Finding the thickness of a film with (11-20) faces that gives InAlN2 (R3m) a chosen surface energy

For InAlN2 (R3m), we look for the thickness of a film with (11-20) faces that gives a surface energy of 1.709 J/m², to within 0.009 J/m². Each run is a PBEsol calculation in VASP. Only the settings 5, 6.6, 8.3 and 9.9 Å are open to calculation, and no values in between can be tried.

Starting at 6.6 Å, we find 1.571 J/m². We are below the target, and one run cannot show the way. A second run, at 9.9 Å, gives 1.529 J/m².

Wrong direction, then. At 5 Å, on the other side, the result is 1.714 J/m². The search is finished, since this value is close enough to 1.709 J/m². It took three runs.